Question: which biaxial strain in the (100) plane brings the density of CoNiSi4 (Pmmn) to 4.82 g/cm³, within 0.02 g/cm³? We use WC calculations in SIESTA to find out. The available settings are -3, -1.5, 0, +1.5 and +3 %. No other values can be used.

The first run is at 0 %. It gives 4.98 g/cm³.

With +1.5 % we get 4.89 g/cm³. We chose this setting because the last value was too high and stretching a crystal usually lowers its density.

We draw a straight line through the last two results. It meets the target at about +2.7 %. We run at +3 %, the closest setting we have, and get 4.81 g/cm³.

This is within the tolerance, so the search ends.